### Selection of a crystal from crystals of space group P3m1 that contain nitrogen by its formation energy

The search is for a crystal among 12 crystals of space group P3m1 that contain nitrogen whose formation energy is -0.6801 eV/atom within 0.0600 eV/atom. Calculations with LDA in CP2K are done for one candidate at a time. Values of volume per atom known from earlier calculations are listed below for each candidate:

| candidate | volume per atom (Å³) |
|---|---|
| Al3Ga5As5N3 | 17.59 |
| GaInAsN | 18.29 |
| AlGaInN3 | 12.18 |
| GaInSbN | 20.98 |
| Ga5InN6 | 11.86 |
| Al4SbAsN2 | 15.71 |
| In4SbAsN2 | 22.03 |
| Al2InN3 | 11.80 |
| Al5GaPN5 | 11.49 |
| Ga4SbAsN2 | 16.77 |
| GaAl3N4 | 10.43 |
| Ga3InAsN3 | 14.63 |

Previous results on crystals of space group P3m1 that contain nitrogen were used as a guide. For these, a larger volume per atom has mostly been accompanied by a higher formation energy.

The first candidate is GaAl3N4, for which a formation energy of -1.5344 eV/atom is obtained.

Too low a value is obtained, so the search moves to a larger volume per atom. Ga4SbAsN2, at 16.77 Å³, gives -0.2036 eV/atom.

From a straight line through the two most recent results, a volume per atom of about 14.50 Å³ is expected to meet the target. Ga3InAsN3, with 14.63 Å³, is nearest among those left and yields -0.3006 eV/atom.

The value is too high. A candidate with a smaller volume per atom, Ga5InN6 at 11.86 Å³, was calculated next and yields -0.6638 eV/atom.

The result lies within tolerance, so this is the crystal being searched for.